Calculations with revPBE, run in FLEUR, were used to find the biaxial strain in its plane that brings the minimum direct gap of ZnCl2 (single layer) to 4.677 eV, allowing a deviation of 0.008 eV. The geometries are taken from an earlier relaxation carried out with PBE. For this question the available runs cover -2, -1, 0, +1 and +2 % only.

At -1 %, the starting point, the calculation yields 4.656 eV. Since the result is too low and one run cannot indicate the direction, +1 % is tried next, with the result 4.557 eV. The value moved in the wrong direction, so the search turns around to -2 %, which yields 4.695 eV. Although -2 % and -1 % are adjacent settings whose results enclose the target of 4.677 eV, neither falls within the tolerance, so the search finds no match. Of the two, -2 % comes closest at 4.695 eV. A linear interpolation between them suggests the target would be reached near -1.5 %.